# Finding the biaxial strain in the (001) plane that gives Al8CuAg3 (C222) the volume per atom we want

For Al8CuAg3 (C222), we look for the biaxial strain in the (001) plane that brings the volume per atom to 16.481 Å³, within 0.030 Å³. Each run uses r2SCAN in VASP 6.6.1. The runs are limited to -1.6, -0.8, 0, +0.8 and +1.6 %, and nothing in between.

We begin with 0 %, which gives 16.623 Å³. Right now we are too high. Here the physics helps: stretching a crystal usually gives it more volume. That points us to -0.8 %, which gives 16.472 Å³. This one lands close enough to 16.481 Å³, inside the tolerance, and the search ends.